This section follows a search through 11 crystals of two elements for a minimum direct gap of 1.16 eV, with a tolerance of 0.10 eV, where each candidate was calculated in turn with LDA in FLEUR. Each structure entered these calculations after a prior relaxation with rVV10. Each candidate's mean atomic mass, available before the search, appears in the table below.

```
candidate    structure  mean atomic mass (u)
GeSe              Pnma                    76
GeTe          wurtzite                   100
GeTe         rock salt                   100
GaN               Fmm2                    42
MoTe2         P6_3/mmc                   117
MoSe2              R3m                    85
WTe2          P6_3/mmc                   146
BN            P6_3/mmc                    12
PbCl2           P6_3mc                    93
BP         zinc blende                    21
GeSe2            I-42d                    77
```

Among crystals of two elements, a higher mean atomic mass has mostly gone along with a smaller minimum direct gap in earlier results, which served as a guide in this search. The first calculation, for WTe2, gives a minimum direct gap of 0.89 eV. To raise the value, the search moves to a lower mean atomic mass and takes MoTe2 (117 u), which gives 0.93 eV. As the result falls short of the target, GeTe (wurtzite), with a lower mean atomic mass of 100 u, is calculated next and gives 1.21 eV. The value is close enough to 1.16 eV to identify this crystal as the one sought, after three runs.